Search for a target bulk modulus among crystals of two elements

Target: a bulk modulus of 262 GPa (tolerance 9 GPa) among 13 crystals of two elements. I run PBEsol in VASP on one candidate after another. I collect the volume per atom of each candidate from earlier calculations in the table below.

```
candidate,volume per atom (Å³)
BaRh2 (cubic Laves),19.484
CuBr (wurtzite),21.826
CuSe2 (Pnnm),18.869
SnC (zinc blende),15.949
TiO (rock salt),9.451
Nb2Mo3 (I4/mmm),16.104
SnO2 (Pbca),12.768
Bi4Te3 (R-3m),33.728
OsRe (Pmma),14.198
CrB3 (R-3m),7.769
La2S3 (P-3m1),25.533
Rb2S (antifluorite),37.727
LaB6 (Pm-3m),10.070
```

My choice follows earlier results for crystals of two elements, in which a larger volume per atom mostly came with a lower bulk modulus.

I begin with SnO2 and get 166 GPa. Too low, so next a crystal with a smaller volume per atom: TiO, at 9.451 Å³. It gives 249 GPa. Since the value is too low, I pick CrB3, whose volume per atom is smaller at 7.769 Å³. Result: 266 GPa. This is the crystal I was looking for, and the search ends after three runs.